We look for the pressure that gives SrSc2NbO6 (R32) a volume per atom of 12.448 Å³, within 0.030 Å³. Each run is an r2SCAN+SOC calculation in the unnamed plane-wave code. You can run the calculation at 0, 1.5, 3, 4.5 and 6 GPa, but at no other setting.

The search starts at 6 GPa, with a result of 12.174 Å³.
So far the result is too low. We use a known fact here: pressure lowers the volume per atom. This points to 3 GPa, which gives 12.435 Å³.
This lies within the tolerance. The search took two runs.